Using SIESTA and PBEsol, we look for the share of Zn replaced by Ga at which the calculated density of states near the Fermi level of ZnN (zinc blende) equals 0.48 states/eV per atom, allowing a deviation of 0.01 states/eV per atom. You are limited to the settings 0, 25, 50 and 75 %, and no runs can be made at values in between.

A first run at 25 % gives a value of 0.60 states/eV per atom.

Because the result is too high and a single run says nothing about the direction, we add a run at 50 %. The result is 0.48 states/eV per atom. That is close enough to the target of 0.48 states/eV per atom, and the search stops after two runs.